### Selecting from crystals that contain titanium on the basis of formation energy

From a pool of 11 crystals that contain titanium, one candidate at a time is calculated with PET-OMat-S in UPET, with the goal of finding a formation energy of -0.38 eV/atom to within 0.04 eV/atom. For each candidate, the mean nearest-neighbour distance is already available from earlier calculations and is reported below.

| candidate | mean nearest-neighbour distance (Å) |
|---|---|
| HfTiCuP3 (Pmm2) | 2.533 |
| Ti4TaN5 (P-6m2) | 2.161 |
| Ti4Ta2CN (P-3m1) | 2.321 |
| Ti3MoSi4 (Pmmm) | 2.570 |
| TiSi (rock salt) | 2.547 |
| TiCu (R-3m) | 2.696 |
| Ti2Al9W (P4/mmm) | 2.780 |
| Ti3TaSi6Ge2 (C2) | 2.568 |
| TiNi (I4/mmm) | 2.512 |
| Ti5TaC4 (P3m1) | 2.109 |
| Ti2CS (P6_3/mmc) | 2.248 |

Earlier results for crystals that contain titanium indicate that those with a larger mean nearest-neighbour distance mostly also have a higher formation energy, and this trend guides the choice of candidates.

The initial calculation, for TiCu, returns a formation energy of 0.09 eV/atom. The result is above the target, so TiNi, with a smaller mean nearest-neighbour distance of 2.512 Å, is calculated next and gives -0.37 eV/atom. Agreement with -0.38 eV/atom is achieved within the tolerance, identifying this crystal as the one sought.